Finding the pressure at which Si4SnC5 (I-4) reaches a wanted volume per atom

This search targets a volume per atom of 10.72 Å³ (within 0.03 Å³) for Si4SnC5 (I-4), varying the pressure. All runs use PBEsol in GPAW 26.7.0. Runs can be performed at 0, 3, 6 and 12 GPa, but not at any intermediate setting.

Starting at 0 GPa, we obtain 11.30 Å³. Given that pressure lowers the volume per atom, we step from a result that is too high to 3 GPa. There we find 11.14 Å³.

The last two runs suggest, on a straight line, a setting of about 10.9 GPa. We use 12 GPa and get 10.72 Å³. The result falls within the tolerance, and no further runs are needed.